Using PBEsol in GPAW 26.7.0, we search for the pressure at which the lattice parameter c of Al2GaInSbAs3 (P2_1) comes to 11.6428 Å, allowing a deviation of 0.0200 Å. The setting must come from the list 0, 1.5, 3, 4.5 and 6 GPa, as these are the only values at which a run is possible.

We begin at 1.5 GPa and obtain 11.6884 Å. The value so far is too high. Since pressure usually shortens the lattice parameters, the next run moves to 4.5 GPa, which gives 11.5379 Å. The last two runs, joined by a straight line, point to roughly 2.4 GPa. We choose 3 GPa, the nearest available setting, and find 11.6096 Å. The settings 1.5 GPa and 3 GPa are neighbours, and the target 11.6428 Å lies between their results, yet neither result falls within the tolerance. The closer of the two is 3 GPa, with 11.6096 Å. A straight line between the two results reaches the target at about 2.4 GPa.